## A wanted density for SrCaNi8Sn4 (I422), reached by changing the biaxial strain in the (110) plane

At which biaxial strain in the (110) plane does the density of SrCaNi8Sn4 (I422) come to 7.52 g/cm³? The tolerance is 0.01 g/cm³. Runs are done with r2SCAN in VASP. The choice is limited to 0, +0.8, +1.6 and +2.4 %. Runs at other settings are not possible.

The first run is at 0 %. It gives 7.65 g/cm³. Current value: too high. Since stretching a crystal usually lowers its density, the search moves toward +1.6 %. The run at +1.6 % gives 7.56 g/cm³. The last two points on a straight line give about +2.31 % for the target. The run goes to +2.4 %, the nearest option, and gives 7.52 g/cm³. This lies within the tolerance. The search ends.